# Which biaxial strain in the (010) plane puts the minimum direct gap of Sn2SeS (Pmn2_1) where I want it

I want to find the biaxial strain in the (010) plane at which the minimum direct gap of Sn2SeS (Pmn2_1) reaches 0.97 eV, within 0.01 eV, using rev-vdW-DF2 calculations in VASP 6.6.1. Runs are possible at -2, -1, 0, +1 and +2 % and at no other setting.

Starting at +1 %, I get 0.91 eV. Too low. With a single point I cannot tell the direction, so I tried -1 % as well and got 0.75 eV. A straight line through the last two runs reaches the target at about +1.7 %. The nearest setting available is +2 %, which gives 0.97 eV. That matches 0.97 eV within tolerance. Done.